**The ionisation energy across films with (11-20) faces that contain phosphorus: looking for a given value**

Among 8 films with (11-20) faces that contain phosphorus, one with an ionisation energy of 5.86 eV is wanted. Results within 0.02 eV count as a match. The ionisation energy comes from SCAN calculations in GPAW, done for one candidate after another. The atomic positions and cells were relaxed with PBEsol beforehand. For each candidate, the band gap is already known from earlier work. The table shows these values.

```
candidate         crystal structure    film  band gap (eV)
AlBPN(11-20)                    R3m   9.5 Å          1.354
Al2GaAsP2(11-20)               P3m1   7.8 Å          1.475
GaTlAsP(11-20)                  R3m   6.2 Å          0.548
Ga2AsP(11-20)                   R3m   5.9 Å          0.461
AlGaSbP(11-20)                 P3m1  12.3 Å          0.934
Al2GaAs2P(11-20)               P3m1   4.0 Å          2.151
AlGa2As2P(11-20)               P3m1   7.9 Å          1.332
GaBP2(11-20)                   P3m1   7.0 Å          1.168
```

We use a trend to guide the search. For films with (11-20) faces that contain phosphorus, earlier results link a larger band gap to a higher ionisation energy in most cases.

First, AlBPN(11-20) is calculated. The result is 5.25 eV. The last result is below the target. So I looked for a larger band gap. Al2GaAs2P(11-20) has a band gap of 2.151 eV and gives 5.87 eV. This crystal meets the target. No further candidates need to be checked.